**Sifting through crystals with the rock-salt structure in pursuit of a given minimum direct gap**

Among 15 crystals with the rock-salt structure, is there one whose minimum direct gap comes to 8.59 eV, within 0.30 eV? The minimum direct gap of each candidate is worked out in turn, using GLLB-SC in GPAW 26.7.0. Before any of these values were calculated, the structures were relaxed using PBEsol.

Each candidate comes with a known mean atomic mass, listed here:

```
candidate,mean atomic mass (u)
BaTe,132.5
RbI,106.2
LiCl,21.2
CsF,76.0
LiBr,43.4
BaO,76.7
BaS,84.7
CaSe,59.5
NaBr,51.4
AgI,117.4
NaH,12.0
SrS,59.8
CdS,72.2
CsH,67.0
NaF,21.0
```

Looking at earlier results for crystals with the rock-salt structure, a higher mean atomic mass generally comes with a smaller minimum direct gap. This trend, limited to crystals with the rock-salt structure, shapes the search.

The search opens with CsH, and the result is 5.48 eV.

To bring the value up, the next choice has a lower mean atomic mass: LiCl, at 21.2 u, giving 10.63 eV.

A straight line through the last two results puts the target at a mean atomic mass of about 39.3 u. The nearest of the remaining candidates is LiBr, at 43.4 u, and it gives 8.52 eV.

This is the crystal being sought, so the search ends here.